**Matching a target formation energy within crystals that contain sulfur**

Goal: among 13 crystals that contain sulfur, one with a formation energy of −1.1420 eV/atom, within 0.0600 eV/atom. Candidates run one by one with vdW-DF in SIESTA 5.4.2. The table gives the volume per atom of each candidate, taken from earlier calculations.

| candidate | structure | volume per atom (Å³) |
|---|---|---|
| Zr3HfS8 | P-4m2 | 21.790 |
| CdHgSeS | P3m1 | 29.082 |
| Li4GeS4 | Cmcm | 20.102 |
| Li8Ge2SO7 | Pm | 11.575 |
| ZnCdSeS | P3m1 | 25.812 |
| Li4GeS2O2 | Cmcm | 15.139 |
| MgCdSeS | P3m1 | 27.486 |
| LaSO | Cmce | 20.663 |
| NbWS4 | P-6m2 | 20.459 |
| ZnHg3Se2S2 | P3m1 | 27.728 |
| Li4GeS3O | Cmc2_1 | 17.518 |
| LaAuS2 | Pnnm | 27.201 |
| HfS2 | Pca2_1 | 20.623 |

The choice is guided by earlier results for crystals that contain sulfur: where the volume per atom is larger, the formation energy is mostly higher.

1. Li4GeS4 first: −1.2052 eV/atom.
2. The result is too low, so HfS2 follows, its volume per atom larger at 20.623 Å³. Result −1.6789 eV/atom.
3. HfS2 moved away from the target, against the rule of thumb, so volume per atom is not all that counts. The search continues. Since the value falls short, a candidate with a larger volume per atom comes next. That is LaAuS2 (27.201 Å³), which gives −1.5654 eV/atom.
4. The value lies below the target, and a candidate with a larger volume per atom is taken: CdHgSeS (29.082 Å³), which gives −0.5630 eV/atom.
5. Linear estimate from the last two results: volume per atom about 27.996 Å³. Closest remaining is ZnHg3Se2S2, at 27.728 Å³, giving −0.4925 eV/atom.
6. With ZnHg3Se2S2 the result moved away from the target. So volume per atom is not all that counts, and the search continues. To bring the result down, MgCdSeS was tried, having a smaller volume per atom of 27.486 Å³. It gives −1.1620 eV/atom.

Done: MgCdSeS gives −1.1620 eV/atom, in six runs.